Which of 15 crystals of two elements has a minimum optical phonon frequency of 37.8 cm⁻¹, within 8.0 cm⁻¹? Candidates are calculated one at a time with r2SCAN using VASP 6.6.1. For reference, the table gives the volume per atom of all candidates. The numbers are from earlier calculations.

```
candidate,structure,volume per atom (Å³)
AlAu2,I4/mmm,16.4
HfNi2,cubic Laves,13.4
NiBi,NiAs type,19.3
HfCo2,cubic Laves,13.0
V3Mo,Fm-3m,13.8
MgPd3,Cu3Au type,15.2
TaGe2,I4/mmm,16.2
Si3Pb,Fmm2,25.7
Al2Mo,I4/mmm,15.2
MoP,WC type,14.4
NiHg4,Im-3m,22.7
TaP,I4_1md,15.8
GaAs,R-3m,23.1
In3Ni2,P-3m1,17.6
MnGa,P4/mmm,13.6
```

The choice of candidate relies on earlier results for crystals of two elements. In those results, the minimum optical phonon frequency is mostly lower where the volume per atom is larger.

Candidate one is NiBi. Its calculated minimum optical phonon frequency is 93.0 cm⁻¹. The value is too high. The next crystal, NiHg4, has a larger volume per atom of 22.7 Å³. The result is 35.6 cm⁻¹. This crystal reaches 37.8 cm⁻¹ within the tolerance. The search stops here.